The task is to find the biaxial strain in the (110) plane at which LuH2 (fluorite) has a mean nearest-neighbour distance of 2.1520 Å, to within 0.0006 Å. The answer is sought through PET-OMAD-S calculations in UPET 0.3.1. The available runs are limited to the settings -0.75, 0, +0.75 and +1.5 %.

A first run at +0.75 % gives 2.1536 Å. The value so far is too high. Since stretching a crystal usually moves its atoms apart, the next setting is −0.75 %, which gives 2.1360 Å.

The results at −0.75 % and +0.75 % lie on either side of the target. A run at the intermediate setting 0 % gives 2.1522 Å. That result lies within the tolerance, and the search is complete. The runs, interpolated, put exactly 2.1520 Å at a setting of about −0.009 %.